The aim is to find the share of K replaced by Na at which the mean nearest-neighbour distance of KNbO3 (R3m) reaches 2.0245 Å, to within 0.0020 Å. This is answered with PBE calculations in VASP 6.6.1. Calculations can be run only at the following settings: 0, 33.3, 66.7 and 100 %.

Starting at 0 % yields 2.0709 Å. Next is 66.7 %, which gives 2.0409 Å. It was chosen because the first run, at an extreme of the range, gave a value above the target, so only one side of the range was left to search. The last step went the right way but not far enough, so the next run is at 100 %, further on. It gives 2.0237 Å. That lies within tolerance of the target of 2.0245 Å, and the search stops after three runs. An interpolation between runs places the exact value of 2.0245 Å at around 98.5 %.